# Finding a crystal with a given volume per atom among crystals of space group Immm that contain oxygen

The aim is to find a crystal among 16 crystals of space group Immm that contain oxygen whose volume per atom is 9.9 Å³, accurate to 0.2 Å³. Candidates are run one at a time with PBEsol in VASP. The following table lists the candidates together with their mean atomic mass, known beforehand.

```
candidate  mean atomic mass (u)
Ag2PdO2                    70.8
Ti2NbWO8                   41.7
TaNbRu2O8                  50.3
Mg2ZnO3                    27.0
HfTiTa2O8                  59.7
Mg2NiO3                    25.9
ZrTi3O8                    30.2
NaLiCu2O2                  31.5
Mg4ZnO5                    24.3
HfTiV2O8                   38.0
Zr2NbO6                    41.3
ZrGe2O6                    36.9
TiV3O8                     27.4
AgPt2AsO4                  79.6
ZrHf2SnO8                  57.9
BaY2PdO5                   55.7
```

For crystals of space group Immm that contain oxygen, previous results suggest that the volume per atom is usually larger when the mean atomic mass is higher. This steers the search.

For Ti2NbWO8, the first candidate, the calculated volume per atom is 10.9 Å³. This is above the target, so we move to a crystal with a lower mean atomic mass, namely ZrTi3O8 (30.2 u), which gives 10.9 Å³. Since the value is too high, a crystal with a lower mean atomic mass comes next. That is Mg4ZnO5, at 24.3 u, and it yields 9.4 Å³. From a straight line through the last two results, the mean atomic mass we want is about 26.3 u. The nearest remaining candidate is Mg2NiO3 (25.9 u), giving 9.1 Å³. Against the rule of thumb, Mg2NiO3 ends up further from the target. The mean atomic mass is therefore only part of the picture, and the search continues. Since the value is too low, a crystal with a higher mean atomic mass comes next. That is TiV3O8, at 27.4 u, and it yields 9.8 Å³. That makes this the crystal we were after, and the search is complete.